I want to find the biaxial strain in the (110) plane at which Ba2TiSnO6 (Fm-3m) has a minimum direct gap of 2.617 eV, within 0.020 eV. For this I use PBE in VASP 6.6.1. I can only run the calculation at 0, +0.75, +1.5 and +2.25 %, so I will restrict the search to these settings.

At 0 % I obtain 2.719 eV.

My first run used a setting at one end of the range, and the value came out too high. That leaves settings on one side only, so I try +1.5 % next, which gives 2.504 eV.

If the value changed linearly, the target would be reached at about +0.71 %. The closest available setting is +0.75 %. It gives 2.614 eV.

This is near enough to 2.617 eV, and the search is finished.